Finding the strain along [010] under uniaxial stress at which Sb4Se3S3 (Pm) reaches a chosen minimum direct gap

For Sb4Se3S3 (Pm), the question is what strain along [010] under uniaxial stress gives a minimum direct gap of 1.16 eV, within 0.01 eV. Runs at different settings were calculated in GPAW 26.7.0 with r2SCAN+D3(BJ). Only a fixed set of settings is available for the runs, namely -0.5, 0, +0.5 and +1 %.

At 0 %, the first calculation gives 1.20 eV. Because the result is too high and the direction is not yet known, a second run is made at +1 %. This gives 1.15 eV. With this value inside the tolerance, the search is finished.